This search runs through 11 crystals that contain gold, one calculation at a time, until one has a density of 10.6 g/cm³, within 0.2 g/cm³. All calculations use PBEsol in the unnamed code. The following table shows the mean atomic mass of each candidate, a property available before the search begins.

```json
[
  {"candidate": "AlAuS2 (P3m1)", "mean atomic mass (u)": 72},
  {"candidate": "InAu2Pd3Sn2 (Pmm2)", "mean atomic mass (u)": 133},
  {"candidate": "Cu7Au (Fm-3m)", "mean atomic mass (u)": 80},
  {"candidate": "MnAlFeAu (F-43m)", "mean atomic mass (u)": 84},
  {"candidate": "In2CuAu2Sb (R3m)", "mean atomic mass (u)": 135},
  {"candidate": "Nb2CuAuSi4 (P-4m2)", "mean atomic mass (u)": 70},
  {"candidate": "LiAu5 (F-43m)", "mean atomic mass (u)": 165},
  {"candidate": "AgAu2Sn3 (R-3c)", "mean atomic mass (u)": 143},
  {"candidate": "MgScAu2 (Heusler)", "mean atomic mass (u)": 116},
  {"candidate": "Mg4AgAu3 (Im-3m)", "mean atomic mass (u)": 100},
  {"candidate": "Ag5AuSn2 (Pm)", "mean atomic mass (u)": 122}
]
```

For crystals that contain gold, earlier results suggest a useful rule: where the mean atomic mass is higher, the density is mostly higher too. This helps decide which candidate to try.

The first candidate is InAu2Pd3Sn2, whose density comes out at 12.4 g/cm³. The last result lies above the target, which calls for a lower mean atomic mass. The candidate Mg4AgAu3, at 100 u, yields 9.5 g/cm³. Following a straight line through the latest pair of results gives a mean atomic mass of about 113 u. At 116 u, MgScAu2 is the closest candidate left, and it gives 10.7 g/cm³. The target of 10.6 g/cm³ has now been reached closely enough, and this crystal ends the search after three runs.